## Finding the biaxial strain in the (100) plane at which ZrO2 (Pca2_1) reaches a chosen density

The task is to find the biaxial strain in the (100) plane at which ZrO2 (Pca2_1) has a density of 5.96 g/cm³, to within 0.01 g/cm³, using calculations with PBEsol in SIESTA 5.4.2. The set of possible settings is fixed: runs can be made at 0, +1, +2 and +3 %, but not at any other value.

A first run at 0 % gives a value of 6.04 g/cm³. Our current result is too high, and we know that stretching a crystal usually lowers its density. This tells us which side of the range to search, and the next run, with +1 %, gives 5.96 g/cm³. The result is within the accepted tolerance, so we can stop.